The task is to find, among 10 crystals of space group P6_222, a crystal with a density of 13.255 g/cm³, to within 0.400 g/cm³, calculating one candidate at a time with AM05 in VASP.

The table below gives the mean atomic mass, which we already have for each candidate.

| candidate | mean atomic mass (u) |
|---|---|
| WC2 | 69.3 |
| TaAl2 | 78.3 |
| MoSi2 | 50.7 |
| MoSn2 | 111.1 |
| MoPb2 | 170.1 |
| TiO2 | 26.6 |
| MoC2 | 40.0 |
| GeO2 | 34.9 |
| CO2 | 14.7 |
| SiO2 | 20.0 |

We lean on earlier results for crystals of space group P6_222 here, which show that those with a higher mean atomic mass mostly also have a higher density.

The first candidate is TaAl2, with a density of 7.915 g/cm³.

The value is too low. The next choice is therefore MoSn2, which has a higher mean atomic mass of 111.1 u, and its result is 9.690 g/cm³.

We're below the target, so we pick MoPb2, whose mean atomic mass of 170.1 u is higher. That gives 13.210 g/cm³.

So the search stops here, since this crystal is the one we were after, found after three runs.